### Finding the biaxial strain in its plane that gives Sb4Te3Se3 (single layer) the wanted mean nearest-neighbour distance

Using CHGNet 0.3.0 in the chgnet package, we look for the biaxial strain in its plane at which the mean nearest-neighbour distance of Sb4Te3Se3 (single layer) equals 2.8755 Å to within 0.0010 Å. Keep in mind that calculations are available only at 0, +1.5, +3 and +4.5 %, so the answer has to be one of these settings.

A first run at +4.5 % gives 2.8891 Å.

So far the result is too high. Recall that stretching a crystal usually moves its atoms apart. Following that, we try +1.5 % next and obtain 2.8755 Å.

That is close enough to the target of 2.8755 Å, and the search ends after two runs.